Worked problem: a target Young's modulus among crystals that contain gallium

Question: which of the 9 crystals that contain gallium reaches a Young's modulus of 112.21 GPa, within 2.00 GPa? It is answered by calculating one candidate at a time with PBE+D3 in GPAW.

From earlier calculations, the candidates have the volumes per atom shown in the table.

| candidate | structure | volume per atom (Å³) |
|---|---|---|
| GaP | zinc blende | 20.9 |
| Ga4Te3S | P3m1 | 28.8 |
| Al2GaAs3 | Imm2 | 23.3 |
| Al2GaAsP2 | Imm2 | 21.5 |
| Al2GaP3 | Imm2 | 20.7 |
| GaP | R-3m | 21.0 |
| GaSb | wurtzite | 29.3 |
| GaAs | zinc blende | 23.5 |
| GaAs | wurtzite | 23.5 |

Guide for the choice: in earlier results for crystals that contain gallium, the Young's modulus is mostly lower where the volume per atom is larger.

1. Candidate one, GaAs (wurtzite), has a Young's modulus of 100.08 GPa.
2. Below the target: a smaller volume per atom is needed, and Al2GaAsP2, at 21.5 Å³, gives 113.47 GPa.

This is the crystal that was looked for, so the search ends here.